Which of the 14 crystals of space group P4/mmm that contain oxygen has a bulk modulus of 155.3 GPa, within 2.0 GPa, is found by calculating candidates in turn with SevenNet-l3i5 in SevenNet 0.13.0.

From earlier calculations, the volume per atom of every candidate is known. The values are:

| candidate | volume per atom (Å³) |
|---|---|
| RbLiTa2O6 | 12.96 |
| Ce3ZrO8 | 13.01 |
| Ba3HfNb2O9 | 14.54 |
| LiNb4O5F | 13.29 |
| Ba2ZrSnO6 | 15.02 |
| Nd2Ti2SeO5 | 14.52 |
| La2MgGeO6 | 11.95 |
| Sr2NbRuO6 | 13.18 |
| ZrTiSn2O6 | 13.54 |
| ZrNbPb2O6 | 14.47 |
| Sr2SnPbO6 | 14.87 |
| KLaRu2O6 | 12.66 |
| Ba2TiWO6 | 13.86 |
| TiZn2SiO6 | 10.01 |

In earlier results for crystals of space group P4/mmm that contain oxygen, the volume per atom and the bulk modulus mostly move in opposite directions: a larger volume per atom, a lower bulk modulus. This trend guides the search among the candidates. We start with KLaRu2O6. The result is 167.5 GPa. The value is above the target. The next candidate, LiNb4O5F, has a larger volume per atom of 13.29 Å³ and yields 159.1 GPa. Fitting a straight line to the last two results gives a volume per atom of roughly 13.57 Å³. Of those left, ZrTiSn2O6 (13.54 Å³) is nearest, and its value is 162.2 GPa. ZrTiSn2O6 breaks the rule of thumb: its result is further from the target. Other factors than the volume per atom matter here. The search continues. Since the value exceeds the target, we move to a larger volume per atom and take Ba2TiWO6, whose volume per atom is 13.86 Å³. The result is 155.6 GPa. The tolerance is met, and the search ends with this crystal.